The aim here is to find the strain along [001] under uniaxial stress at which ZrO2 (I4_1/amd) attains a volume per atom of 14.33 Å³, to within 0.01 Å³. The volume per atom is computed with rigid-ion Morse in LAMMPS. It should be kept in mind that the calculations were restricted to -1, -0.5, 0, +0.5 and +1 %.

We begin at -0.5 %, where the calculation yields 14.20 Å³. The current value is too low, and the physics offers a clear guide here: stretching a crystal usually gives it more volume. Following this, the search turns to 0 %, where the value is 14.25 Å³. A linear estimate from the last two results places the target near +0.80 %. We therefore run at +1 %, the closest available setting, and obtain 14.33 Å³. With the result now inside the tolerance, the search ends. It required three runs in all.